## A crystal with a target mean nearest-neighbour distance from a set of crystals of space group P3m1

Which of 11 crystals of space group P3m1 has a mean nearest-neighbour distance of 1.93 Å within 0.03 Å is determined by MACE-MPA-0 calculations in MACE, one candidate at a time. The mean atomic mass of each candidate is already known:

| candidate | mean atomic mass (u) |
|---|---|
| AgInTe2 | 119 |
| Al3In3As4N2 | 63 |
| CaAlCdSi2 | 47 |
| Al2InP3 | 44 |
| La3ScO6 | 56 |
| MnHgS2 | 80 |
| ZrSi4C5 | 26 |
| NiAuPdSn | 120 |
| ZnCd2Se3 | 88 |
| TiSnPbC | 96 |
| Al2InBN4 | 29 |

Among crystals of space group P3m1, a higher mean atomic mass has mostly gone with a larger mean nearest-neighbour distance in earlier results. The search uses this as a guide.

1. The mean nearest-neighbour distance of CaAlCdSi2, the first candidate, comes out as 2.69 Å.
2. To lower the result, ZrSi4C5 is chosen for its lower mean atomic mass of 26 u. It gives 1.93 Å.

This crystal satisfies the target within tolerance and is the one sought.